## Li2InPd (F-43m): finding the strain along [111] under uniaxial stress that gives a chosen density

At what strain along [111] under uniaxial stress does the density of Li2InPd (F-43m) reach 5.905 g/cm³, within 0.006 g/cm³? Calculations with PBE in GPAW answer this question. Runs are possible at -2, -1, 0, +1 and +2 % and at no other setting.

A first calculation at +2 % gives 5.876 g/cm³. The current value is too low. Since stretching a crystal usually lowers its density, the setting should move accordingly. The next run uses 0 %. Its value is 5.936 g/cm³.

A straight line through the last two runs reaches the target at about +1.0 %. The nearest available setting is +1 %, and it gives 5.906 g/cm³. This lies within the tolerance. The search ends here.